Target: band gap of 1.73 eV, within 0.07 eV, among 8 crystals with the wurtzite structure. Method BEEF-vdW, program VASP, one candidate per run. From earlier calculations, the volume per atom is available for every candidate. These values are tabulated below.

```
candidate  volume per atom (Å³)
InN                      16.320
AlN                      10.648
GaP                      21.001
BS                       11.914
GaN                      11.880
ZnTe                     30.232
InAs                     30.258
GaSb                     30.627
```

The selection was guided by earlier results for crystals with the wurtzite structure, according to which those with a larger volume per atom mostly have a smaller band gap.

First run, InN: band gap 0.00 eV. Too low. Next is GaN, whose volume per atom is smaller (11.880 Å³). Result: 1.72 eV. This matches the target within the tolerance, and the search ends with this crystal.